Which of the crystals of three elements had the wanted maximum zone-centre phonon frequency without LO shift

To find which of 12 crystals of three elements reached a maximum zone-centre phonon frequency without LO shift of 304.96 cm⁻¹, within 20.00 cm⁻¹, candidates were calculated singly with PBE+D3(BJ) in VASP 6.6.1.

For each candidate, the volume per atom was known from previous calculations. These values are collected in the following table.

```
candidate         structure  volume per atom (Å³)
Zn2AsI                  R3m                26.931
HfCdBr6                  R3                31.087
RbZnF3     cubic perovskite                14.387
ZnHgSe2                P3m1                25.959
VSbSe4                P-6m2                22.285
GaInN2                 P3m1                13.610
ReTeS                 P-3m1                19.954
CdSnBr6                  R3                31.288
Hg2PI                  P3m1                31.846
TaPF8                  Cmmm                15.613
B4PN3                  Imm2                10.392
Zn2PCl                 P3m1                22.145
```

For crystals of three elements, earlier results suggested that a larger volume per atom usually meant a lower maximum zone-centre phonon frequency without LO shift, so the search followed that lead. The calculation for Zn2PCl, the first candidate, gave 354.34 cm⁻¹. The value was too high, pointing to a larger volume per atom. The next candidate, VSbSe4 with 22.285 Å³, gave 308.33 cm⁻¹. This crystal met the target, and the search ended there.